### Finding a target minimum direct gap among crystals that contain boron

Target: a minimum direct gap of 1.01 eV, within 0.20 eV. Candidates: 8 crystals that contain boron. Method: r2SCAN in VASP, one calculation at a time. The atomic positions and cells were relaxed with PBEsol before this step. The mean atomic mass is known for all of them. It is listed below.

```
candidate  structure  mean atomic mass (u)
Ga2BAs3        I-4m2                 62.50
Sc2InBN4        P2/m                 33.95
AlBN2          P-4m2                 16.45
NaBF4           Cmcm                 18.30
LaB2ClO4         P-1                 32.50
AlB4N5           R3m                 14.03
AlB2AsP2        Imm2                 30.91
AlGa3B2N6         Cm                 28.48
```

For crystals that contain boron, a higher mean atomic mass mostly goes with a smaller minimum direct gap. We use this to pick the next candidate.

For AlB4N5, the first candidate, the calculation gives 4.45 eV.

The last result is too high. So a crystal with a higher mean atomic mass is next: Sc2InBN4, with 33.95 u. It gives 1.61 eV.

Since the result is too high, the next candidate has a higher mean atomic mass. This is Ga2BAs3, with 62.50 u. Its result: 0.80 eV.

The search ends without a match. The results so far and the search rule place the wanted mean atomic mass between 33.95 u and 62.50 u. No untried candidate has a mean atomic mass in that range. The closest result was that of Ga2BAs3, at 0.80 eV.